For BiSbO4 (Cmmm), we seek the biaxial strain in the (001) plane at which the strain normal to the plane comes to 1.225 % within 0.100 %, using LDA calculations in CP2K 2026.2. Calculations are available only at -1.6, -0.8, +0.8 and +1.6 %, so the answer must be chosen from these settings.

A first calculation at -0.8 % yields 0.612 %. The value so far is too low. Since a crystal that is stretched in a plane usually gets thinner across it, the next run uses -1.6 %, which gives 1.264 %. The result is within the tolerance, which ends the search after two runs. By interpolation, a value of precisely 1.225 % is expected near -1.552 %.